A crystal is sought among 9 cadmium-doped crystals whose substitution energy lies within 0.040 eV of 1.085 eV. The candidates are calculated in turn with PET-OMAD-S+D3(BJ), run in UPET 0.3.1. Values of change in volume per atom, known from earlier calculations, are as follows for each candidate.

```
candidate,crystal structure,defect,change in volume (%)
AlP,zinc blende,"Cd-doped, cell of 32 atoms",1.18
GaIn3AsP3,Cm,"Cd-doped, cell of 32 atoms",-0.13
InAgS2,I-42d,"Cd-doped, cell of 32 atoms",-0.27
GaBAs2,R3m,"Cd-doped, cell of 28 atoms",0.84
Sc4In3N7,C2/m,"Cd-doped, cell of 28 atoms",0.37
Al4Sb2AsP,P-42m,"Cd-doped, cell of 32 atoms",0.88
Al2GaN3,P3m1,"Cd-doped, cell of 48 atoms",1.59
MgGa2SnAs4,I-42m,"Cd-doped, cell of 40 atoms",0.92
GaP,wurtzite,"Cd-doped, −0.75% biaxial strain in the (0001) plane, cell of 36 atoms",0.69
```

The choice is guided by a trend seen in earlier results for cadmium-doped crystals: where the change in volume per atom is larger, the substitution energy is mostly higher. First, Cd-doped GaP is calculated, with a substitution energy of 1.442 eV. Since the value exceeds the target, we turn to a crystal with a smaller change in volume per atom, Cd-doped GaIn3AsP3 (-0.13 %). Its result is 0.733 eV. The last two points, taken on a straight line, give about 0.28 % as the change in volume per atom for the target. The nearest remaining crystal is Cd-doped Sc4In3N7, at 0.37 %, and it yields 1.339 eV. The search ends here without a result. According to the results so far and the rule that guided the search, the change in volume per atom of the wanted crystal should lie in the interval from -0.13 % to 0.37 %. No untried candidate has a change in volume per atom in that interval. The closest value, 1.339 eV, belongs to Cd-doped Sc4In3N7.